We seek the biaxial strain in the (10-10) plane at which ZrHfN2 (P-6m2) has a volume per atom of 11.70 Å³, within 0.02 Å³. The calculations use PBEsol in VASP. The available settings are 0, +0.75, +1.5 and +2.25 %. No others can be used.

The search begins at +1.5 %. This gives 11.82 Å³. The value so far is too high. We know that stretching a crystal usually gives it more volume. The next setting is therefore +0.75 %. It gives 11.69 Å³. This matches the target of 11.70 Å³ within the tolerance. The search ends after two runs. An interpolation between the runs puts exactly 11.70 Å³ at about +0.808 %.